Locating the biaxial strain in the (001) plane at which VIn2PO8 (Amm2) attains a required band gap

At which biaxial strain in the (001) plane does the band gap of VIn2PO8 (Amm2) come to 3.36 eV within 0.01 eV? This was determined from a series of r2SCAN calculations performed with VASP. Runs are available at 0, +1.2, +2.4 and +3.6 % and at no other settings.

We began at 0 %, which yields 3.50 eV. Since the first run was made at an extreme setting and the value obtained was too high, the remaining settings all lie on one side. Of these, +2.4 % is the next, and it gives 3.36 eV. This meets the target of 3.36 eV: at +2.4 %, the value is 3.36 eV. In total, two runs were required.